To find a formation energy of -1.26 eV/atom, within 0.10 eV/atom, among 14 crystals of space group Immm, we calculate the formation energy of single candidates in turn, with PBEsol in VASP. Earlier calculations give the following values of mean nearest-neighbour distance for the candidates.

| candidate | mean nearest-neighbour distance (Å) |
|---|---|
| Nb3CN2 | 2.176 |
| CuAg2PtSn2 | 2.719 |
| Mg4CdO5 | 2.102 |
| Sc3NiC4 | 1.864 |
| Cd2CuO3 | 2.033 |
| InAs | 2.827 |
| CaS2 | 2.369 |
| RuSi3O8 | 1.794 |
| Ag3SCl2 | 2.600 |
| Mg5Zn2Se7 | 2.683 |
| W3SiO8 | 1.859 |
| Ge2SnTe3 | 2.966 |
| ZrSi3O8 | 1.810 |
| Hf2TiO6 | 2.112 |

Earlier results for crystals of space group Immm show that those with a larger mean nearest-neighbour distance mostly have a higher formation energy. We use this to guide the choice.

1. Starting with CuAg2PtSn2, we obtain -0.11 eV/atom.
2. This is too high, so we turn to a crystal with a smaller mean nearest-neighbour distance: CaS2, whose mean nearest-neighbour distance is 2.369 Å. It gives -1.33 eV/atom.

At -1.33 eV/atom, CaS2 meets the target of -1.26 eV/atom. This ends the search after two runs.